This search aims to find which of 10 crystals of space group P-6m2 reaches a mean nearest-neighbour distance of 2.1131 Å, to within 0.0300 Å. The calculations use PBE in Quantum ESPRESSO, one crystal after another.

What is known beforehand is the mean atomic mass of each crystal, listed in the table below.

| candidate | mean atomic mass (u) |
|---|---|
| LaAlSi | 64.7 |
| ZnSiN2 | 30.4 |
| InB3N4 | 25.4 |
| PdIrRe6 | 177.0 |
| Ni4SiSn | 63.6 |
| Sr2Cd5Cu5 | 87.9 |
| Cr2TeSe | 77.6 |
| TiPbN2 | 70.8 |
| Co6RuW | 79.8 |
| TaZnN2 | 68.6 |

Past results for crystals of space group P-6m2 suggest that a higher mean atomic mass mostly comes with a larger mean nearest-neighbour distance. The search leans on that tendency when picking candidates. The search starts with Co6RuW, which gives 2.4947 Å. The value lies above the target. A lower mean atomic mass is needed, and ZnSiN2, with 30.4 u, gives 1.9323 Å. A linear estimate places the target at a mean atomic mass of around 46.3 u, so the next candidate is Ni4SiSn, whose mean atomic mass is 63.6 u. It gives 2.4040 Å. The search closes here with nothing found. The results so far, read together with the rule that guided each choice, place the wanted mean atomic mass between 30.4 u and 63.6 u. No candidate left to try lies in that range, and the closest any result came was ZnSiN2's 1.9323 Å.